The question is this. At what biaxial strain in the (0001) plane does the volume per atom of MoS2 (P6_3/mmc) reach 17.028 Å³, within 0.030 Å³? We answer it with PBE+D3(BJ) calculations in GPAW. We can only run the calculations at -2.4, -1.6, -0.8 and 0 %.

To begin, we take −2.4 %. This yields 16.579 Å³.

The current value is too low. It is known that stretching a crystal usually gives it more volume. This points towards −0.8 %, which gives 17.030 Å³. That lies within the tolerance. The search is complete after two runs.